I looked for a crystal among 8 crystals that contain tin with a minimum direct gap of 1.06 eV within 0.10 eV, calculating one candidate at a time with r2SCAN in VASP. Earlier calculations already give the mean nearest-neighbour distance of every candidate. They are listed below.

```
candidate,mean nearest-neighbour distance (Å)
ZrHf2SnS8 (I-42m),2.480
Si2SnC3 (P6_3mc),1.916
Mg2SnO4 (I-42d),1.961
Sn3PbTe4 (Pm-3m),3.208
SnCO4 (R-3m),1.504
La2Sn2O7 (Fd-3m),2.149
YVNi2Sn2 (R3m),2.485
Sc2Sn2O7 (C2/m),1.972
```

For crystals that contain tin, earlier results show a smaller minimum direct gap mostly in those with a larger mean nearest-neighbour distance. The search follows this.

The search begins with Mg2SnO4, whose minimum direct gap is 2.75 eV. Since the value is too high, the next choice is YVNi2Sn2, whose mean nearest-neighbour distance is larger at 2.485 Å. The result is 0.82 eV. A straight line through the last two results puts the target at a mean nearest-neighbour distance of about 2.420 Å. Of those left, ZrHf2SnS8 comes nearest (2.480 Å), and it gives 1.60 eV. After three runs, I have stopped the search with nothing found. The results and the search rule put the mean nearest-neighbour distance of the wanted crystal between 2.480 Å and 2.485 Å, with 1.06 eV as the aim, but no candidate left untried lies in that interval. The closest was YVNi2Sn2, with 0.82 eV.